## Finding the pressure that gives W2Te3Se (P3m1) a target maximum zone-centre phonon frequency without LO shift

We ask at which pressure the maximum zone-centre phonon frequency without LO shift of W2Te3Se (P3m1) reaches 278.0 cm⁻¹, within 0.5 cm⁻¹. We answer this with PBE+D3(BJ) calculations in VASP. Calculations are available only at 0, 1.5, 3 and 4.5 GPa.

The first run, at 0 GPa, gives 274.5 cm⁻¹.
At the edge of the available range, the first setting gives a value below the target. The search is thus restricted to one side. Setting 1.5 GPa is tried next and yields 277.7 cm⁻¹.
This agrees with the target within the tolerance, and the search ends.